To find a crystal with a volume per atom of 12.3 Å³, within 0.2 Å³, candidates from a set of 13 crystals that contain silicon are calculated one by one. The calculations use r2SCAN in the unnamed code.

The search uses the mean atomic mass of each candidate, already known and given in this table.

\begin{tabular}{lr}
\hline
candidate & mean atomic mass (u) \\
\hline
Zr3Ti3SiGe2 (P-62m) & 65.62 \\
CoNiSi2Ge2 (R3m) & 53.18 \\
NbSi4C5 (P3m1) & 26.53 \\
ZrHf2SiC4 (P3m1) & 65.54 \\
NiPtSi2 (Pmc2\_1) & 77.49 \\
CoNiSiGe (Pmn2\_1) & 54.59 \\
Cr3Si (Pm-3n) & 46.02 \\
CeCo2Si2 (I4/mmm) & 62.83 \\
HfTiSi (P4/nmm) & 84.81 \\
LuInSi2O7 (C2) & 41.63 \\
Si5C (I-4m2) & 25.41 \\
ScAlSi2O7 (C2) & 21.83 \\
Mo2Si3C5 (Imm2) & 33.62 \\
\hline
\end{tabular}

Within crystals that contain silicon, previous results show a link between the two properties: a higher mean atomic mass mostly means a larger volume per atom. The next candidate is chosen with this in mind.

The search starts with CoNiSi2Ge2, whose volume per atom turns out to be 13.8 Å³. The last result is too high, so a crystal with a lower mean atomic mass is next: LuInSi2O7, whose mean atomic mass is 41.63 u. It gives 12.3 Å³. This crystal meets the target of 12.3 Å³, which ends the search.